# Finding the biaxial strain in the (100) plane that gives YAl8Cu4 (I4/mmm) the density we want

I searched for the biaxial strain in the (100) plane at which the density of YAl8Cu4 (I4/mmm) is 4.61 g/cm³, give or take 0.01 g/cm³, using SevenNet-l3i5 in SevenNet 0.13.0. Runs are possible at -1, 0, +1 and +2 % and at no setting in between.

I started at 0 %, which gave 4.66 g/cm³.

With the current value too high, and given that stretching a crystal usually lowers its density, the sensible next step was +1 %. It produced 4.61 g/cm³.

With that, the target of 4.61 g/cm³ is met within the tolerance, and the search is done.